The question here is at which biaxial strain in the (0001) plane the strain normal to the plane of VN (NiAs type) reaches 0.3 %, within 0.1 %. Calculations with PBEsol in Quantum ESPRESSO answer it. One thing to be aware of is that the setting cannot be varied freely. Runs are possible at -1, -0.5, +0.5 and +1 % and at no other values.

Starting at −1 %, the value is 0.5 %. The current result is too high, and a crystal that is stretched in a plane usually gets thinner across it. Putting those two together, the next setting to try was +0.5 %. It gave −0.2 %. From the last two runs, a linear estimate gives about −0.57 %. Taking the nearest available setting, −0.5 %, the result is 0.2 %. Since this is within the tolerance, the search is finished, with three runs in total.

The table below collects all of these runs, in the sequence in which they were carried out.

```
strain (%)  normal strain (%)
−1                        0.5
0.5                      −0.2
−0.5                      0.2
```